The transverse strain of Hf2TiNbO8 (Cm) depends on the strain along [001] under uniaxial stress. Using SevenNet-l3i5 in SevenNet 0.13.0, we search for the setting that brings it to -0.8 %, within 0.1 %. Calculations can be carried out only at the following settings: -2.4, -1.2, +1.2 and +2.4 %.

Starting at -1.2 %, the value comes out as 0.5 %. The value obtained so far is too high. Since a crystal that is stretched in one direction usually shrinks across it, the next run uses +1.2 %, which gives -0.4 %. A linear estimate from the last two runs places the target near +2.3 %. We therefore run at +2.4 %, the closest setting available, and obtain -0.9 %. This result lies within the tolerance of the target, and the search ends here.